Among 12 films with (10-10) faces, a crystal is sought whose surface energy equals 2.22 J/m², within 0.09 J/m². Each candidate is calculated in turn with PET-OMat-S in UPET.

Earlier calculations give the mean nearest-neighbour distance of each candidate, as listed below.

| candidate | crystal structure | film | mean nearest-neighbour distance (Å) |
|---|---|---|---|
| KBiS2(10-10) | R-3m | 3.6 Å | 2.716 |
| Ta2C(10-10) | CdI2 type | 10.8 Å | 2.159 |
| Nb2CN(10-10) | R-3m | 5.4 Å | 2.052 |
| TiCrS2(10-10) | P-3m1 | 8.8 Å | 2.409 |
| Ti3Sn(10-10) | P6_3/mmc | 15.2 Å | 2.842 |
| ZrS(10-10) | NiAs type | 5.8 Å | 2.598 |
| FeAuTe2(10-10) | P-3m1 | 3.6 Å | 2.691 |
| MgNiO2(10-10) | R-3m | 5.2 Å | 1.945 |
| Na3P(10-10) | P6_3/mmc | 17.1 Å | 2.798 |
| Zr6GeBi2(10-10) | P-62m | 13.2 Å | 2.855 |
| TiReSi(10-10) | P-62m | 7.8 Å | 2.502 |
| MnCo(10-10) | R-3m | 4.2 Å | 2.276 |

Previous results show a trend within films with (10-10) faces: a larger mean nearest-neighbour distance mostly goes with a lower surface energy. The search uses this to choose. First in line is TiCrS2(10-10). Its calculated surface energy is 0.61 J/m². Since the result falls short of the target, the next candidate is MgNiO2(10-10), with a smaller mean nearest-neighbour distance of 1.945 Å. Its result is 2.16 J/m². Since its value falls within the tolerance, this crystal is the one sought.